Among 12 crystals of space group P2/m, we seek one whose mean nearest-neighbour distance is 2.797 Å, within 0.070 Å. Calculations with PBE in GPAW check the candidates one at a time. For each candidate, the table shows its known mean atomic mass.

<table>
<tr><th>candidate</th><th>mean atomic mass (u)</th></tr>
<tr><td>Hf3TiO8</td><td>59.28</td></tr>
<tr><td>HfSi3O8</td><td>32.56</td></tr>
<tr><td>SiGe3O8</td><td>31.16</td></tr>
<tr><td>SrCuF3</td><td>41.63</td></tr>
<tr><td>ZnHgPb6Se8</td><td>133.81</td></tr>
<tr><td>Cs2InTlI4</td><td>136.58</td></tr>
<tr><td>Cs5RbI6</td><td>125.95</td></tr>
<tr><td>Co2NiPtSi8</td><td>49.69</td></tr>
<tr><td>MgSnPb4S6</td><td>97.01</td></tr>
<tr><td>NiRu</td><td>79.88</td></tr>
<tr><td>HfTaC2</td><td>95.87</td></tr>
<tr><td>ZrHf2NbN4</td><td>74.64</td></tr>
</table>

Earlier results give a useful hint, at least for crystals of space group P2/m. The mean atomic masses and mean nearest-neighbour distances mostly move together. So a candidate with a higher mean atomic mass likely has a larger mean nearest-neighbour distance. NiRu comes first. It gives 2.544 Å. That falls short. Next is HfTaC2, whose mean atomic mass is higher at 95.87 u. The calculation yields 2.262 Å. The result for HfTaC2 moved away from the target, against the rule of thumb. So the mean atomic mass is not all that counts. The search goes on. To bring the value up, we need a higher mean atomic mass. Cs5RbI6 has 125.95 u and gives 3.990 Å. A linear estimate points to a mean atomic mass near 105.18 u. The nearest remaining candidate is MgSnPb4S6, with 97.01 u. Its result is 2.841 Å. This crystal is the one that was sought, and the search stops.